Screening crystals of space group P4mm by elastic constant C11

Task: among 12 crystals of space group P4mm, find one with an elastic constant C11 of 289.13 GPa, within 5.00 GPa. Each candidate is calculated separately with PET-OMat-S in UPET 0.3.1. Earlier calculations give the mean nearest-neighbour distance of each candidate, listed in the table below.

```
candidate      mean nearest-neighbour distance (Å)
MnFe2Co                                      2.451
MgFeCuMo                                     2.612
PtIrSiGe                                     2.487
MnAlNiPd                                     2.540
LaCeFe2Ge2                                   2.605
Ca2Hg2SbAs                                   2.854
MnFe2Pd5Pt2                                  2.672
Ti2ZnPd                                      2.699
Ba2HfTiO6                                    2.160
Mn3Co3Pt2                                    2.553
LaCeSb2Te2                                   3.199
Ti2Al2Ni2CuRu                                2.575
```

In earlier results for crystals of space group P4mm, crystals with a larger mean nearest-neighbour distance mostly show a lower elastic constant C11. That is the rule used here to select candidates. The first candidate is Mn3Co3Pt2, with an elastic constant C11 of 205.70 GPa. Too low. A smaller mean nearest-neighbour distance is needed, so Ba2HfTiO6 (2.160 Å) is next, giving 288.54 GPa. Here the search ends, since this is the crystal we wanted.